Which of 11 crystals that contain magnesium has a formation energy of -1.297 eV/atom, within 0.090 eV/atom? We calculate the formation energy candidate by candidate with PBEsol in VASP.

For each candidate, the volume per atom is known from earlier calculations. The table lists these values.

| candidate | structure | volume per atom (Å³) |
|---|---|---|
| MgZn3Te2Se2 | Pm | 26.15 |
| MgSnPbTe3 | P3m1 | 30.22 |
| Mg3ZnS4 | R-3m | 16.97 |
| Sr2MgPb2O7 | P-42_1m | 17.26 |
| MgCd4O5 | P6_3mc | 15.45 |
| MgSe2O5 | C2/c | 13.23 |
| CsMgF3 | cubic perovskite | 14.54 |
| LaMgNi2S6 | Fm-3m | 17.68 |
| Mg3CdH2F6 | C2/m | 12.06 |
| MgAu2P | Cmcm | 17.87 |
| Mg6SiGe2 | Immm | 21.31 |

Among crystals that contain magnesium, a larger volume per atom mostly goes with a higher formation energy, according to earlier results. We use this to pick the next candidate.

For Mg6SiGe2, the first candidate, we obtain a formation energy of -0.244 eV/atom. Too high. Next comes MgCd4O5, with a smaller volume per atom of 15.45 Å³. We obtain -1.331 eV/atom. That is within the tolerance, so the search has found its crystal.